In this exercise, the pressure is varied until the lattice parameter c of Lu4PdGe8 (Pmm2) lies within 0.030 Å of 15.426 Å. The lattice parameter c is calculated with PBEsol in GPAW 26.7.0. For this exercise, the available settings are limited to 0, 2.5, 5 and 10 GPa.

Starting at 0 GPa, the result is 16.022 Å. So far the result is too high, and it is known that pressure usually shortens the lattice parameters. The search therefore continues with 2.5 GPa and obtains 15.854 Å. A straight line through the last two runs reaches the target at about 8.9 GPa. The nearest available setting is 10 GPa, which gives 15.443 Å. That is close enough to 15.426 Å to lie within the tolerance, so the search stops after three runs.

To summarise, the next table shows all of these runs in the order they were performed.

```
pressure (GPa)   c (Å)
0               16.022
2.5             15.854
10              15.443
```